# Matching a set shear modulus within crystals that contain antimony

The task is to find, among 13 crystals that contain antimony, the one with a shear modulus of 23 GPa within 2 GPa. Calculations with PBEsol in VASP treat the candidates one by one.

Earlier calculations give the volume per atom of each candidate, as the following table lists.

```
candidate	structure	volume per atom (Å³)
Ca4Sb2O	I4/mmm	24.913
Al6Sb3As2P	P3m1	25.572
Ba2Sb	I4/mmm	40.937
Ga3InSb2As2	P3m1	27.020
Pd7Sb	Fm-3m	15.146
K2AuSb	Cmcm	32.816
In6SbAs2P3	P-4m2	27.773
GaB3SbAs3	Pmm2	16.760
Al2GaSb2N	Cm	20.969
Ga2SbAsN2	P3m1	17.109
HfIrSb	half-Heusler	20.467
K2Mg2SbAs	Imma	29.025
Sc2PdPtSb2	P-4m2	20.877
```

Among crystals that contain antimony, a larger volume per atom mostly goes with a lower shear modulus, according to earlier results. The search uses this to choose candidates. The search starts with K2Mg2SbAs, whose shear modulus comes out at 16 GPa. Since the value lies below the target, the search picks Ga3InSb2As2, whose volume per atom of 27.020 Å³ is smaller. It gives 31 GPa. A linear estimate from the last two results places the target near a volume per atom of 28.089 Å³. The closest candidate left is In6SbAs2P3, at 27.773 Å³, which yields 27 GPa. The search ends without a match. The results so far and the rule that guides the search place the wanted crystal at a volume per atom between 27.773 Å³ and 29.025 Å³, but no untried candidate falls in that range. The closest result belongs to In6SbAs2P3, at 27 GPa.